Matching the elastic constant C11 to a target across crystals of space group P-43m

Among 13 crystals of space group P-43m, which reaches an elastic constant C11 of 67 GPa to within 9 GPa? Unnamed-code calculations with r2SCAN, one candidate at a time, will tell. The formation energy of each candidate is known from earlier calculations:

```
candidate    formation energy (eV/atom)
Al4Sb3As                          -0.34
Cu4SO                             -0.32
In4PN3                            -0.02
SnC7                               1.35
Fe7RhRe4Si4                        0.06
Si3As4                            -0.06
Ge3As4                            -0.01
Al4PN3                            -1.10
GePb4C3                            1.23
FeCu3S4                           -0.39
Y3ZnTlP4                          -0.96
Mg3ZnSe4                          -1.30
Ga4Sb3As                          -0.27
```

Earlier results for crystals of space group P-43m show that those with a higher formation energy mostly have a higher elastic constant C11. This guides the choice of candidates. Starting with Cu4SO, the elastic constant C11 comes out at 102 GPa. Since that is too high, Al4Sb3As, with a lower formation energy of -0.34 eV/atom, is next. Result: 92 GPa. The value exceeds the target, so the next candidate has a lower formation energy. FeCu3S4, at -0.39 eV/atom, gives 81 GPa. Too high, so next comes a crystal with a lower formation energy: Al4PN3, at -1.10 eV/atom. It gives 244 GPa. Al4PN3 breaks the rule of thumb: its result lies further from the target, so more than the formation energy plays a part. Since that is too high, Mg3ZnSe4, with a lower formation energy of -1.30 eV/atom, is next. Result: 68 GPa. That is the crystal sought. Search complete after five runs.